Selecting from crystals of the CdI2 type by basal-plane phonon-limited resistivity at 300 K

The task is to find a crystal with a basal-plane phonon-limited resistivity at 300 K of 11.24 μΩ cm, within 0.70 μΩ cm, among 14 crystals of the CdI2 type. The basal-plane phonon-limited resistivity at 300 K of each candidate is computed separately with r2SCAN in the unnamed plane-wave code.

The table lists the Drude plasma energy of every candidate, taken from earlier calculations.

| candidate | Drude plasma energy (eV) |
|---|---|
| BaSi2 | 3.468 |
| Nb2C | 3.105 |
| Ag2F | 4.772 |
| PtRu2 | 8.168 |
| TiMo2 | 5.969 |
| CoTe2 | 4.461 |
| Zr2C | 3.398 |
| Hf2C | 4.027 |
| Ta2Si | 4.184 |
| Ta2C | 3.809 |
| Cu2Ir | 6.766 |
| SrSi2 | 2.932 |
| TiW2 | 5.803 |
| SiTe2 | 3.479 |

For crystals of the CdI2 type, earlier results indicate that the basal-plane phonon-limited resistivity at 300 K is mostly lower where the Drude plasma energy is higher. The choice of candidates follows this trend.

A first calculation, for Zr2C, yields a basal-plane phonon-limited resistivity at 300 K of 20.22 μΩ cm.

The result exceeds the target. We therefore choose Ta2Si, whose Drude plasma energy is higher (4.184 eV), and obtain 19.99 μΩ cm.

This result is too high. A crystal with a higher Drude plasma energy is tried next. That is Ag2F, with a Drude plasma energy of 4.772 eV. It gives 10.89 μΩ cm.

Since this agrees with the target 11.24 μΩ cm, the crystal sought has been found.